At which share of Pd replaced by Au does the mean nearest-neighbour distance of CaPd2Si2 (Fmmm) come to 2.5744 Å, to within 0.0002 Å? This question is addressed through PBEsol calculations carried out in VASP. Calculations can be carried out only at the following settings: 0, 25, 50, 75 and 100 %.

The initial run was made at 100 % and produced 2.5903 Å. The first run used the setting at one end of the range, and its value came out too high. That leaves only the settings on one side, so 75 % is tried next. It gives 2.5751 Å. The direction of the last step was correct, but its size was not sufficient. Proceeding further to 25 % gave 2.5652 Å. Since the target falls between the values obtained at 25 % and 75 %, an intermediate setting, 50 %, was chosen next. The result was 2.5745 Å. The result is within the tolerance, so no further runs are required.